Here I determine, with GFN1-xTB calculations in tblite, the pressure at which Ge3C5 (Cm) has a mean nearest-neighbour distance of 1.614 Å within 0.001 Å. I can give results for 0, 1.5, 3 and 6 GPa only, since these are the settings at which runs are possible.

My first run is at 0 GPa and yields 1.623 Å. Because pressure usually brings the atoms closer together and the current value is too high, the next setting to try is 3 GPa. It gives 1.618 Å. The last two runs, joined by a straight line, point to about 5.4 GPa. I take 6 GPa as the nearest setting and obtain 1.614 Å. It meets the target of 1.614 Å within the tolerance, so I made no further runs.